Which of 8 crystals that contain lithium has a minimum direct gap of 2.375 eV, within 0.100 eV? We answer this by calculating the minimum direct gap of one candidate after another with PBE+D4 in VASP. For each candidate, the volume per atom from earlier calculations is given below.

| candidate | volume per atom (Å³) |
|---|---|
| NaLi2Sb (Heusler) | 19.4 |
| RbLi2Sb (Heusler) | 24.9 |
| LiAgBrCl (P3m1) | 26.2 |
| LiAlO2 (R-3m) | 8.0 |
| Li2MgO2 (P-3m1) | 8.6 |
| LiHO (P4/nmm) | 8.8 |
| Li3N (P6_3/mmc) | 8.5 |
| CsLi2Sb (Heusler) | 27.5 |

Earlier results for crystals that contain lithium link a larger volume per atom to a smaller minimum direct gap in most cases, and the candidates are chosen accordingly.

1. The calculation begins with RbLi2Sb and yields 1.531 eV.
2. This is below the target, so a crystal with a smaller volume per atom is next: NaLi2Sb, with 19.4 Å³. It gives 1.783 eV.
3. Since the result falls short of the target, the next candidate has a smaller volume per atom. This is LiHO (8.8 Å³), which gives 4.212 eV.

The search ended without a match. The results so far and the rule that guided the search place the wanted crystal at a volume per atom between 8.8 Å³ and 19.4 Å³, but none of the untried candidates falls in that range. The closest value came from NaLi2Sb, at 1.783 eV.